## Matching a given effective electron mass among crystals that contain aluminium

Calculations with PBE in Quantum ESPRESSO are used to identify, among 10 crystals that contain aluminium, a crystal with an effective electron mass of 0.304 mₑ, within 0.020 mₑ. Candidates are taken one at a time.

Values of band gap from earlier calculations are available for all candidates and are given below.

```json
[
  {"candidate": "Al2BAsN4 (Pm)", "band gap (eV)": 1.293},
  {"candidate": "AlGaAg2Te4 (I-4)", "band gap (eV)": 0.554},
  {"candidate": "AlInS3 (R3c)", "band gap (eV)": 1.376},
  {"candidate": "InAlN2 (P-6m2)", "band gap (eV)": 0.664},
  {"candidate": "Al2GaIn3N6 (P3m1)", "band gap (eV)": 0.353},
  {"candidate": "AlGaBAs3 (C222_1)", "band gap (eV)": 1.123},
  {"candidate": "AlIn3As2P2 (R3m)", "band gap (eV)": 0.304},
  {"candidate": "AlGa2Cu3O6 (C2/m)", "band gap (eV)": 1.108},
  {"candidate": "Al4As3N (I-42m)", "band gap (eV)": 0.678},
  {"candidate": "GaAl3N4 (P-43m)", "band gap (eV)": 3.321}
]
```

The choice was guided by a trend found in earlier results for crystals that contain aluminium: where the band gap is larger, the effective electron mass is mostly larger as well.

Al2BAsN4 is calculated first and gives 0.939 mₑ. The value exceeds the target. The next candidate therefore has a smaller band gap: AlIn3As2P2, at 0.304 eV, which gives 0.031 mₑ. A linear estimate based on the two most recent results suggests a band gap near 0.601 eV. Calculated next is AlGaAg2Te4, the nearest remaining at 0.554 eV, giving 0.068 mₑ. The result lies below the target, so AlGaBAs3, whose band gap is larger at 1.123 eV, is calculated next. It yields 0.310 mₑ. This crystal is therefore the one sought.